Problem: find one of 11 films with (100) faces with an electron affinity of 1.9 eV, allowing 0.1 eV. Calculations use PW91 in SIESTA, one candidate at a time. Structural relaxation was carried out separately, with PBE, prior to these calculations. Values of band gap for the candidates, known from earlier calculations, are given in the table.

```
candidate       crystal structure             film  band gap (eV)
LaAlO3(100)                I4/mcm            5.4 Å           3.72
SiGe2(100)                 Pmn2_1  4.0 Å, H-capped           2.15
Ga2O3(100)                   C2/m            6.1 Å           1.95
GaCuS2(100)                Pmn2_1            3.8 Å           1.33
Si2PbC3(100)                 Imm2            9.8 Å           0.15
HfO2(100)                  Pca2_1            7.9 Å           4.02
GaTlTeSe(100)              P4/mbm            8.5 Å           0.81
Mg2SiSnN4(100)                I-4            4.7 Å           0.73
HfGeO4(100)                  Cmmm            9.9 Å           0.42
Ga2InN3(100)               Cmc2_1            5.0 Å           1.12
CsClO3(100)                Pmn2_1           13.1 Å           5.24
```

Among films with (100) faces, a larger band gap mostly goes with a smaller electron affinity, according to earlier results. The search uses this rule.

For Ga2InN3(100), the first candidate, the calculation gives 4.7 eV.

This result is too high. A crystal with a larger band gap is tried next. That is LaAlO3(100), with a band gap of 3.72 eV. It gives 1.9 eV.

The condition is satisfied, and the search is complete after two runs.